Task: find which of 9 crystals that contain niobium has an elastic constant C44 of 150.2 GPa within 5.0 GPa, calculating the elastic constant C44 with PET-OMat-S in UPET 0.3.1 for one candidate at a time.

Known formation energies of the candidates, from earlier calculations:

| candidate | structure | formation energy (eV/atom) |
|---|---|---|
| TiNbCo2 | P4/mmm | -0.26 |
| Ta3Nb5N8 | P3m1 | -1.17 |
| HfTiNb2C4 | R3m | -0.74 |
| NbSiCN | R3m | -0.20 |
| Ti2NbAlRu4 | R-3m | -0.68 |
| TiNbAlMo | F-43m | -0.22 |
| Nb3Ge | Pm-3n | -0.29 |
| Ta2Nb3N5 | R-3m | -0.92 |
| Nb2VSi5Ge | I4mm | -0.36 |

In earlier results for crystals that contain niobium, formation energies and elastic constants C44 mostly move in opposite directions, a higher formation energy going with a lower elastic constant C44. This guides the choice. Ta3Nb5N8 comes first and yields 194.2 GPa. Too high, hence Ta2Nb3N5, with formation energy -0.92 eV/atom, which is higher. It gives 148.6 GPa. The answer is Ta2Nb3N5, at 148.6 GPa, found in two runs.